Among 12 crystals of space group P4/mmm, we look for one with a maximum zone-centre phonon frequency without LO shift of 307.68 cm⁻¹, within 20.00 cm⁻¹. We calculate candidates one by one with r2SCAN in the unnamed code. Previous calculations supply the volume per atom for all candidates, which the table shows.

| candidate | volume per atom (Å³) |
|---|---|
| ZnCdPt2 | 15.55 |
| FeNiPt2 | 13.53 |
| GaCuTeSe | 20.46 |
| Ba4Zr3SnO12 | 14.68 |
| Mn4Co3Ni | 11.71 |
| HfTiCO | 10.96 |
| TiTaAl2 | 16.33 |
| ZrHfCO | 12.28 |
| ZnAgPt2 | 15.25 |
| Lu5Y2GaN8 | 13.29 |
| Ba2TiPbO6 | 14.25 |
| K2TaVO6 | 11.87 |

The choice follows a trend seen in earlier results for crystals of space group P4/mmm. Those with a larger volume per atom mostly have a lower maximum zone-centre phonon frequency without LO shift.

The first candidate is Lu5Y2GaN8. It gives 590.49 cm⁻¹.

We need a lower value, so we choose TiTaAl2, with a larger volume per atom of 16.33 Å³. Its result is 314.63 cm⁻¹.

This crystal meets the requirement, and we end the search.